For LiH (rock salt), I searched for the biaxial strain in the (001) plane that sets its birefringence to -0.0230, within 0.0050, using PBEsol in VASP. Only the following settings could be computed: -2, -1, 0, +1 and +2 %.

At 0 %, the result is 0.0000. Too high, but a single run does not show which way the value moves. A second run at -1 % gives 0.0270. Drawing a straight line through the last two results, I expect the target near +0.9 %. I ran the closest available setting, +1 %, and got -0.0255. That is close enough to the target of -0.0230, so the search ends after three runs.

Here is the full record of those runs, in the order they were made.

| strain (%) | birefringence, extraordinary less ordinary index |
|---|---|
| 0 | 0.0000 |
| -1 | 0.0270 |
| 1 | -0.0255 |